**A target band gap among crystals of space group C2**

Among 12 crystals of space group C2, one with a band gap of 2.189 eV, within 0.100 eV, is wanted. Calculations with PBE in GPAW 26.7.0 treat one candidate at a time. For each candidate, the formation energy is already known from previous calculations. The table below shows these values.

```
candidate     formation energy (eV/atom)
Al4Ga8C3                            0.28
SnO2                               −1.28
SiSn2CO8                           −1.58
CoCu2SnSe4                         −0.24
Si3Pb2C5                            0.48
SiGeSn2S8                          −0.37
Ag3AuAs4O12                        −0.73
LaYTa2O8                           −3.22
Al10Ga2C3                           0.29
Cd6Te3Se2S                         −0.37
TaVMo8Si3Ge3                       −0.30
CsRbGa2S4                          −1.05
```

Among crystals of space group C2, a higher formation energy has in earlier results mostly gone together with a smaller band gap. The search draws on this tendency. We begin with CoCu2SnSe4, which gives 0.000 eV. The result falls short of the target. We therefore turn to SiSn2CO8, whose formation energy of −1.58 eV/atom is lower. Its value is 2.449 eV. By a linear estimate from the last two results, the target corresponds to a formation energy near −1.44 eV/atom. The closest remaining candidate is SnO2 (−1.28 eV/atom), which yields 2.188 eV. The result falls within the tolerance around the target. This crystal is therefore the one looked for, found after three runs.